The question here is at which biaxial strain in the (001) plane the density of Ge3Sn (P2_1/m) reaches 5.299 g/cm³, within 0.009 g/cm³. Calculations with GFN1-xTB in tblite are used to answer it. Only the settings -0.8, 0, +0.8 and +1.6 % can be used for the calculations.

We start at 0 %, which gives 5.364 g/cm³.

With the result too high, the choice of the next setting follows from the fact that stretching a crystal usually lowers its density. Running +1.6 % gives 5.275 g/cm³.

Drawing a straight line through the last two results gives about +1.17 % for the target. The closest setting that can be run is +0.8 %. It gives 5.320 g/cm³.

The search ends without a setting inside the tolerance. Settings +0.8 % and +1.6 % are neighbours, and their results bracket 5.299 g/cm³ without either falling within range. Of the two, +0.8 % comes closest with 5.320 g/cm³. Interpolating linearly between them puts the target at about +1.17 %.